At which biaxial strain in the (0001) plane does the volume per atom of In4SbAs2P (R3m) come to 29.93 Å³, within 0.06 Å³? We run GFN1-xTB calculations in tblite to find out. At present the workflow accepts just the settings 0, +1, +2 and +3 %.

At 0 %, the first calculation yields 29.11 Å³. The result so far is too low. Since stretching a crystal usually gives it more volume, the search moves to +1 %, which gives 29.42 Å³.

By a linear estimate, the target lies at about +2.6 %. The run at +3 %, the nearest available setting, gives 30.04 Å³. The next run, at +2 %, lies between +1 % and +3 %, whose results enclose the target. It gives 29.74 Å³. Between +2 % and +3 %, which sit next to each other among the available settings, the result crosses 29.93 Å³ without either run landing within the tolerance. The search reports +3 % as the closest, at 30.04 Å³. Linear interpolation gives about +2.6 %.